# The minimum direct gap of BiVO4 (I4_1/amd) as a function of biaxial strain in the (001) plane: locating the target

We want the biaxial strain in the (001) plane at which the minimum direct gap of BiVO4 (I4_1/amd) comes to 2.73 eV, give or take 0.02 eV, and we are finding it with PBE in VASP. The available settings are -2.4, -1.2, 0, +1.2 and +2.4 %, and nothing in between can be run.

Starting from 0 %, we get 2.65 eV.

Too low so far. To see which way the value moves, we ran a second point at -2.4 % and got 2.42 eV.

Following a straight line through the last two runs, the target should be near +0.8 %. At +1.2 %, the nearest setting available, we get 2.74 eV.

We are now within the tolerance of the target, so no further runs are needed. In total the search took three runs.